The change in volume per atom of cadmium-doped crystals and a search for a chosen value

In this part I wanted to find out which of 17 cadmium-doped crystals has a change in volume per atom of 3.8 %, within 0.2 %. I calculated the change in volume per atom for one candidate at a time with PBE in VASP.

From earlier calculations, I already knew the distance to the site's neighbours of each candidate. These values are listed here:

```json
[
  {"candidate": "GaIn2Sb3", "crystal structure": "I-4m2", "defect": "Cd-doped, cell of 30 atoms", "mean distance to neighbours (Å)": 2.857},
  {"candidate": "Zn4Te2SeS", "crystal structure": "P3m1", "defect": "Cd-doped, cell of 32 atoms", "mean distance to neighbours (Å)": 2.696},
  {"candidate": "InAgSe2", "crystal structure": "I-42d", "defect": "Cd-doped, cell of 32 atoms", "mean distance to neighbours (Å)": 2.674},
  {"candidate": "ZnBeO2", "crystal structure": "P3m1", "defect": "Cd-doped, cell of 36 atoms", "mean distance to neighbours (Å)": 2.129},
  {"candidate": "Mg4SiSnO8", "crystal structure": "F-43m", "defect": "Cd-doped, cell of 28 atoms", "mean distance to neighbours (Å)": 2.269},
  {"candidate": "CuAgS", "crystal structure": "Cmcm", "defect": "Cd-doped, cell of 24 atoms", "mean distance to neighbours (Å)": 2.499},
  {"candidate": "LiZn", "crystal structure": "Fd-3m", "defect": "Cd-doped, cell of 32 atoms", "mean distance to neighbours (Å)": 2.765},
  {"candidate": "LiCuO", "crystal structure": "I4/mmm", "defect": "Cd-doped, cell of 36 atoms", "mean distance to neighbours (Å)": 2.725},
  {"candidate": "Ag2BrCl", "crystal structure": "Imma", "defect": "Cd-doped, cell of 32 atoms", "mean distance to neighbours (Å)": 2.753},
  {"candidate": "GaInAs2", "crystal structure": "P-4m2", "defect": "Cd-doped, cell of 32 atoms", "mean distance to neighbours (Å)": 2.656},
  {"candidate": "Al7As6P", "crystal structure": "Imm2", "defect": "Cd-doped, cell of 28 atoms", "mean distance to neighbours (Å)": 2.600},
  {"candidate": "AlIn5P6", "crystal structure": "Pm", "defect": "Cd-doped, cell of 24 atoms", "mean distance to neighbours (Å)": 2.560},
  {"candidate": "ScGaO3", "crystal structure": "R3c", "defect": "Cd-doped, cell of 40 atoms", "mean distance to neighbours (Å)": 2.289},
  {"candidate": "MgAg", "crystal structure": "CsCl type", "defect": "Cd-doped, cell of 32 atoms", "mean distance to neighbours (Å)": 2.929},
  {"candidate": "In2S3", "crystal structure": "R-3c", "defect": "Cd-doped, cell of 30 atoms", "mean distance to neighbours (Å)": 2.710},
  {"candidate": "ZnTe", "crystal structure": "zinc blende", "defect": "Cd-doped, cell of 32 atoms", "mean distance to neighbours (Å)": 2.829},
  {"candidate": "AlGa2N3", "crystal structure": "R3", "defect": "Cd-doped, cell of 24 atoms", "mean distance to neighbours (Å)": 2.213}
]
```

Since earlier results for cadmium-doped crystals show that a larger distance to the site's neighbours mostly means a smaller change in volume per atom, I used the distance to the site's neighbours to decide where to look next.

The first candidate I calculated was Cd-doped Mg4SiSnO8, and its change in volume per atom came out as 3.3 %. The value was too low. I therefore picked Cd-doped AlGa2N3, with a smaller distance to the site's neighbours of 2.213 Å, and got 3.9 %. That meets the target of 3.8 % within the tolerance, so this is the crystal I wanted, found after two runs.